This part of the work searches over strain along [100] under uniaxial stress for MgCd3Se4 (Amm2) until its uniaxial stress matches -0.63 GPa to within 0.10 GPa, using PBE calculations in VASP. We can carry out the calculations at -3, -1.5, +1.5 and +3 %, and at no other settings.

At -3 %, the starting point, the result is -1.34 GPa. Our current value is too low, and more stretching needs more tensile stress. That tells us which side to search, so the next setting was +1.5 %, giving 0.63 GPa.

Following a straight line through the last two runs, the target should be near -1.4 %. At -1.5 %, the nearest setting available, we get -0.65 GPa. That result falls inside the tolerance, which completes the search.